At which thickness of a film with (110) faces does the band gap of Cs2SnCl6 (Fm-3m) reach 3.131 eV, to within 0.020 eV? Calculations with PBEsol in GPAW 26.7.0 are used to find out. Runs are possible at 3.7, 7.3, 11 and 14.6 Å and at no other settings.

Starting at 7.3 Å, we obtain 2.920 eV. The result falls short of the target, but it does not tell us which way to go. A second run at 14.6 Å gives 2.638 eV. The direction was wrong, so we try 3.7 Å, on the opposite side. The result is 3.137 eV. That is close enough to the target to count, and the search ends here.